Calculations with RPBE in Quantum ESPRESSO were used to find, among 17 crystals of two elements, one whose minimum direct gap is 4.0 eV, within 0.2 eV. One candidate was calculated at a time.

The table below gives the volume per atom for each candidate, as obtained in earlier calculations.

```
candidate	structure	volume per atom (Å³)
La2O3	P-3m1	17.1
SiO2	rutile	8.2
ZnO	zinc blende	12.9
ZnO	P4_2/mnm	13.5
AlN	wurtzite	10.8
ZnS	P6_3mc	20.8
GaP	zinc blende	21.3
MgS	rock salt	18.3
AlSb	zinc blende	30.7
SiSn	zinc blende	28.5
Si3N4	P6_3/m	10.7
ZnO	rock salt	10.6
CdSe	wurtzite	31.1
SiGe	zinc blende	22.3
SiC	zinc blende	10.5
BN	wurtzite	6.0
ZnO	wurtzite	12.9
```

For crystals of two elements, a larger volume per atom has been found in earlier results to go mostly with a smaller minimum direct gap. The choice was guided by this. For SiC, the first candidate, the minimum direct gap came out as 4.6 eV. The result exceeded the target, and ZnO (zinc blende), whose volume per atom was 12.9 Å³, was chosen for its larger volume per atom. It gave 0.8 eV. A linear estimate from the last two results places the target at a volume per atom of about 10.9 Å³. The nearest remaining candidate is AlN, at 10.8 Å³, which gave 4.0 eV. This agrees with the target of 4.0 eV within the tolerance, and the search was concluded with this crystal. In total, three runs were made.